# Setting the biaxial strain in the (001) plane so that Ge3Sn5O8 (Imm2) has the required mean nearest-neighbour distance

Which biaxial strain in the (001) plane gives Ge3Sn5O8 (Imm2) a mean nearest-neighbour distance of 2.1219 Å, within 0.0010 Å? Runs with r2SCAN+rVV10 in the unnamed plane-wave code settle this. Restrict the search to 0, +0.75, +1.5 and +2.25 %, since these are the only settings at which runs can be carried out.

We start at 0 % and obtain 2.1063 Å. So far the result is too low, and stretching a crystal usually moves its atoms apart. This points to +1.5 %, where we obtain 2.1222 Å. That is close enough to the target, so we stop here. Exactly 2.1219 Å corresponds, by interpolation, to about +1.472 %.